### Determination of the biaxial strain in the (001) plane that sets the density of Al2InN3 (I-4m2)

Target: a density of 4.949 g/cm³ for Al2InN3 (I-4m2), within 0.020 g/cm³. Variable: biaxial strain in the (001) plane. Method: PET-OMat-S in UPET 0.3.1. The settings at which a run can be performed are -4.5, -3, -1.5 and 0 %, and no intermediate values are available.

Run 1 is made at 0 %. Result: 4.759 g/cm³. -1.5 % is chosen next because the value so far is too low and stretching a crystal usually lowers its density. It gives 4.825 g/cm³. A straight line through the last two runs reaches the target at about -4.3 %. The nearest available setting is -4.5 %, which gives 4.979 g/cm³. The runs at -4.5 % and -1.5 % lie on either side of the target. A run at -3 %, between them, yields 4.898 g/cm³. No available setting meets the target. The neighbouring settings -4.5 % and -3 % give results on either side of 4.949 g/cm³, both outside the tolerance. Closest is -4.5 %, with 4.979 g/cm³. Linear interpolation between the two places the target at about -3.9 %.